The question in this part is which of 13 crystals that contain tin has a density of 5.8 g/cm³, within 0.2 g/cm³, where the density is calculated for one candidate at a time with PBEsol in SIESTA 5.4.2. The following table gives the mean atomic mass of each candidate, which was known before the search.

| candidate | structure | mean atomic mass (u) |
|---|---|---|
| Si4GeSnN8 | Pm | 29.7 |
| Si2GeSnO8 | Imm2 | 31.3 |
| CdSnO3 | C2/m | 55.8 |
| CuSn | P4/nmm | 91.1 |
| Cu4AgSn | F-43m | 80.1 |
| NiAgSn2 | P-3m1 | 101.0 |
| ZnSn2Te3 | P-3m1 | 114.3 |
| AgSn2Pb2 | Ccc2 | 151.9 |
| AgAu2Sn | Pmm2 | 155.1 |
| CoPdSn2 | P-3m1 | 100.7 |
| Si9Sn | I-4m2 | 37.1 |
| MgCuSn | half-Heusler | 68.9 |
| YNb5VSn6 | Cmm2 | 101.3 |

The choice of candidates was guided by earlier results for crystals that contain tin, which show that those with a higher mean atomic mass mostly have a higher density as well.

1. The first calculation was done for AgAu2Sn, and the result is 14.0 g/cm³.
2. Since the result is too high, I chose a crystal with a lower mean atomic mass next, namely Si9Sn (37.1 u), and it gives 2.9 g/cm³.
3. A straight line through the last two results puts the target at a mean atomic mass of about 67.9 u. Of the remaining candidates, MgCuSn comes closest with 68.9 u, and it gives 5.8 g/cm³.

Since this result lies within the tolerance, this crystal is the one being looked for, and the search was complete after three runs.